The task was to find the thickness of a film with (10-10) faces at which the mean nearest-neighbour distance of WMo2 (CdI2 type) reached 2.5614 Å, within 0.0090 Å. This was answered with calculations using LDA in the unnamed plane-wave code. The available settings were 3.8, 7.6, 11.5 and 15.3 Å, and no runs were made at other values.

The search began with a run at 15.3 Å and a result of 2.6096 Å. The first result, obtained at the end of the available range, was too high. Only one direction was left to search, and 11.5 Å was tried next. It gave 2.5940 Å.

The last step went the right way but not far enough, so the next run was made further on, at 7.6 Å. It gave 2.5559 Å. This was within the tolerance, and the search ended there.